Crystals that contain hafnium: search for a given effective electron mass

We searched 12 crystals that contain hafnium for one with an effective electron mass of 0.41 mₑ (within 0.02 mₑ). Candidates were calculated one after another with PBE+U in SIESTA.

Each candidate's band gap had been calculated earlier. These values are given below.

| candidate | band gap (eV) |
|---|---|
| HfTiPb2O6 (R3m) | 2.72 |
| HfGeO4 (Cmmm) | 1.21 |
| HfTiO4 (Pmc2_1) | 2.90 |
| Hf2TiPb3O9 (P3m1) | 2.78 |
| HfTiPb2O6 (P4mm) | 2.53 |
| Ba3HfO5 (I4/mcm) | 2.65 |
| ZrHfTiPb3O9 (P3m1) | 2.79 |
| HfSi2SnO8 (Immm) | 1.91 |
| HfTiPb2O6 (Amm2) | 2.37 |
| BaHf2PbO6 (Pmm2) | 3.33 |
| HfTiPb2O6 (Fm-3m) | 2.53 |
| SrCaHf2O6 (Imm2) | 4.06 |

Earlier results had shown that, for crystals that contain hafnium, the band gap and effective electron mass mostly rise together, a larger band gap going with a larger effective electron mass. This informed the choice.

1. For BaHf2PbO6, the first candidate, the result was 0.90 mₑ.
2. Too high. The next candidate, HfTiPb2O6 (P4mm), had a smaller band gap of 2.53 eV and came out at 0.31 mₑ.
3. A linear estimate gave about 2.67 eV for the band gap. The closest candidate left was Ba3HfO5, with 2.65 eV, and it came out at 0.40 mₑ.

So this was the crystal in question, found after three runs.